The question is at which biaxial strain in the (0001) plane the mean nearest-neighbour distance of Al2In2AsP3 (R3m) equals 2.398 Å, to within 0.002 Å. It is answered by GFN1-xTB calculations carried out in tblite 0.8.0. Runs are available only at the following settings: -3.6, -2.4, -1.2 and 0 %.

At 0 %, the calculated value is 2.421 Å. The current result is too high. It is known that stretching a crystal usually moves its atoms apart. Accordingly, -2.4 % is chosen next. Result: 2.404 Å. A straight line through the two most recent results crosses the target at approximately -3.2 %. Calculated at -3.6 %: 2.395 Å. Result of the search: no suitable setting. The target value 2.398 Å lies between the results for the neighbouring settings -3.6 % and -2.4 %. Of these, -3.6 % is closer, at 2.395 Å. Interpolating linearly between them places the target near -3.2 %.